Which share of Cu replaced by Zn brings the lattice parameter c of AlGaCu2S4 (I-42m) to 10.458 Å within 0.006 Å? Runs with PBEsol in the unnamed plane-wave code answer this. Calculations exist for 0, 6.25, 10 and 25 % and for no other settings.

First run: 6.25 %, giving 10.548 Å.

The value is too high, but the direction is not yet known. A second run at 25 % gives 10.460 Å.

The run at 25 % gives 10.460 Å, which meets the target of 10.458 Å. In all, two runs were needed.